This section determines the biaxial strain in its plane at which the electron affinity of HfSeS (single layer) reaches 4.991 eV, within 0.004 eV. The answer is obtained from PBE calculations in CP2K 2026.2. The available runs are restricted to the settings 0, +0.75, +1.5 and +2.25 %.

The initial run is made at +0.75 % and gives 5.049 eV. As the value is too high and its dependence on the setting is not yet known, the next run is placed at +2.25 %. It gives 4.992 eV. This meets the target: at +2.25 %, the result is 4.992 eV.